Among 10 crystals that contain hafnium, we are looking for one whose formation energy is -0.870 eV/atom, to within 0.100 eV/atom. Each candidate is calculated in turn with PBEsol in Quantum ESPRESSO.

Earlier calculations provide the mean nearest-neighbour distance of every candidate, as listed here.

\begin{tabular}{lrr}
\hline
candidate & structure & mean nearest-neighbour distance (Å) \\
\hline
SrCaHf2O6 & Fm-3m & 2.207 \\
HfTa3C4 & Pm-3m & 2.238 \\
HfMn2 & P6\_3/mmc & 2.532 \\
ZrHf2C3 & Immm & 2.308 \\
ZrHfO4 & P-4m2 & 2.070 \\
SrZrHfPbO6 & R3m & 2.132 \\
Zr2HfO6 & I4/mmm & 2.187 \\
HfMoSi & P3m1 & 2.528 \\
BaSrZrHfO6 & Pmmm & 2.239 \\
HfNi2Si2 & I4/mmm & 2.365 \\
\hline
\end{tabular}

When choosing among crystals that contain hafnium, it helps that a larger mean nearest-neighbour distance has mostly gone with a higher formation energy in earlier results for such crystals. We let this guide the search.

Starting with SrCaHf2O6, we find a formation energy of -3.364 eV/atom.

The result is below the target. We therefore move to a larger mean nearest-neighbour distance and try HfMoSi (2.528 Å), which gives -0.120 eV/atom.

Too high. The next candidate should have a smaller mean nearest-neighbour distance, so we pick HfNi2Si2, with 2.365 Å, and get -0.822 eV/atom.

With that, this crystal meets the target of -0.870 eV/atom, and no further candidates need checking.